The aim is to find the pressure at which the minimum optical phonon frequency of NiSi2 (fluorite) reaches 308.8 cm⁻¹, to within 3.0 cm⁻¹. Calculations with PBE in CP2K are used for this. No settings other than 0, 4, 8, 12 and 16 GPa are available for calculation.

At 0 GPa, the first result is 299.2 cm⁻¹. The first run used a setting at one end of the available range, and its value was too low. Only settings on one side therefore remain, and the next is 4 GPa, which gives 315.2 cm⁻¹. The target of 308.8 cm⁻¹ sits between the results for 0 GPa and 4 GPa, two neighbouring settings, and neither is close enough. 4 GPa gives the nearer value, 315.2 cm⁻¹. A linear fit between the two suggests about 2.4 GPa.